Pressure needed to reach a target mean nearest-neighbour distance in Cs2SnCl6 (Fm-3m)

Using SCAN in VASP, we determine at which pressure the mean nearest-neighbour distance of Cs2SnCl6 (Fm-3m) comes to 2.712 Å, within 0.002 Å. Calculations are available only at the following settings: 0, 0.5, 1 and 2 GPa.

At 1 GPa, the starting point, the result is 2.701 Å. The value so far is too low. Since pressure usually brings the atoms closer together, the next setting to try is 0 GPa, which gives 2.722 Å. Drawing a straight line through the last two points gives about 0.48 GPa for the target. The nearest setting we can use is 0.5 GPa. It gives 2.711 Å. The value is within the tolerance, which completes the search after three runs.